Calculations with PET-OMat-S in UPET 0.3.1 were used to find the pressure giving MgZn2O3 (P6_3mc) a density of 4.56 g/cm³, within 0.02 g/cm³. Runs were possible only at the following settings: 0, 3, 6 and 12 GPa.

At 6 GPa, the first run gave 4.76 g/cm³. With the value so far too high, the search moved to the side indicated by the physics, because pressure raises the density. The run at 0 GPa gave 4.55 g/cm³. This was close enough to 4.56 g/cm³, and the search was closed after two runs.